**Finding a crystal with a given formation energy among crystals that contain bismuth**

Goal: a formation energy of -2.0759 eV/atom (tolerance 0.0900 eV/atom) among 12 crystals that contain bismuth. Method: PW91 in SIESTA 5.4.2, one candidate per run. Below, each candidate is shown with its mean atomic mass, known in advance.

```
candidate            mean atomic mass (u)
AlGaBiSb (P3m1)                     106.9
ScBiO3 (R3c)                         60.4
SrBi3 (Cu3Au type)                  178.6
In3BiAsP (Pm)                       109.9
TlBiTe2 (R-3m)                      167.1
AlBiO3 (R3c)                         56.8
AlBiO3 (R-3c)                        56.8
LiBiO2 (I4_1/amd)                    62.0
GeBiSbTe4 (I-4m2)                   130.5
Y4NbBi2SbO14 (C2/m)                  55.1
ScAlBi2O6 (R3)                       58.6
Y4AlPd4Bi (P4/m)                    101.7
```

Among crystals that contain bismuth, earlier results indicate that a higher mean atomic mass usually comes with a higher formation energy. This tells me which candidate to try.

1. My first calculation was for AlGaBiSb. It gave -0.0711 eV/atom.
2. To bring the value down, I picked Y4NbBi2SbO14, with a lower mean atomic mass (55.1 u), and got -2.6151 eV/atom.
3. The two latest results, joined by a straight line, point to a mean atomic mass of roughly 66.1 u. I chose LiBiO2, whose mean atomic mass of 62.0 u is closest, and got -1.3973 eV/atom.
4. Since the value exceeds the target, I took AlBiO3 (R3c), whose mean atomic mass is lower at 56.8 u. The result was -2.1070 eV/atom.

This crystal is the one I was looking for.